**Biaxial strain in the (110) plane needed for In8As7P (I-42m) to reach a target density**

The objective was a density of 5.55 g/cm³ (tolerance 0.01 g/cm³) for In8As7P (I-42m), adjusted through the biaxial strain in the (110) plane. Runs were done in Quantum ESPRESSO 7.5 with PBEsol. No runs could be made outside the settings -0.75, 0, +0.75 and +1.5 %.

The starting point was +0.75 %. The result was 5.44 g/cm³. Because stretching a crystal usually lowers its density, and because the value so far was too low, the search continued with -0.75 %. This run gave 5.55 g/cm³. The result met the target of 5.55 g/cm³ within the tolerance, so no further runs were made.